Using UPET 0.3.1 with PET-OMAD-S, we vary the share of C replaced by N for HfC (rock salt) until its lattice parameter a comes to 4.5538 Å, within 0.0060 Å. We can run the calculation at 0, 25, 50, 75 and 100 %, but not at any other setting.

Starting from 0 %, the calculation returns 4.6103 Å. Run one was made at the edge of the available settings. Its value was too high, which leaves settings on one side only. Setting 50 % comes next and gives 4.5518 Å. With this, the target is met and the search is complete.